## Search for a specific minimum direct gap among crystals of space group Pm

Which of the 14 crystals of space group Pm has a minimum direct gap within 0.1 eV of 0.6 eV? I calculated the candidates in turn with PBEsol, using the unnamed code. Earlier calculations provide the formation energy for every candidate, as shown in the following table.

| candidate | formation energy (eV/atom) |
|---|---|
| Al2AsP | −0.502 |
| AlGa7As8 | −0.321 |
| Ga7InAs8 | −0.285 |
| MgScGaSnN4 | −0.734 |
| Li4Cd2GeSnS8 | −0.875 |
| Zr2HfSiO8 | −3.185 |
| La2LuYO6 | −3.505 |
| Zn4TeSe2S | −0.611 |
| Al2In2SbAs3 | −0.221 |
| TaNbP2O10 | −2.145 |
| Mg3CdO4 | −2.228 |
| TaNbV2O10 | −2.533 |
| Sc4AlInN6 | −1.493 |
| Si2GeN4 | −0.853 |

Earlier results for crystals of space group Pm show that those with a higher formation energy mostly have a smaller minimum direct gap, and this is used to guide the choice of candidates.

1. For the first candidate, Li4Cd2GeSnS8, the minimum direct gap comes out as 2.1 eV.
2. That is too high, so the next candidate should have a higher formation energy: Al2In2SbAs3, at −0.221 eV/atom. It gave 0.4 eV.
3. Draw a straight line through the last two points. It reaches the target at a formation energy of roughly −0.298 eV/atom. Ga7InAs8, at −0.285 eV/atom, is the closest match left. It gives 0.2 eV.
4. The rule of thumb failed for Ga7InAs8, whose result lies further from the target. Clearly the formation energy is not the only influence. Since the result is below the target, I chose a crystal with a lower formation energy, namely MgScGaSnN4 (−0.734 eV/atom), which gave 1.2 eV.
5. A linear estimate from the last two results points to a formation energy near −0.465 eV/atom. The closest remaining candidate is Al2AsP, at −0.502 eV/atom, which gives 1.3 eV.
6. For Al2AsP, the outcome departed from the target instead of approaching it, indicating that the formation energy is only a rough guide. Since the result is above the target, I chose a crystal with a higher formation energy, namely AlGa7As8 (−0.321 eV/atom), which gave 0.6 eV.

This crystal is accordingly the one that was being looked for, and no further candidates need to be examined.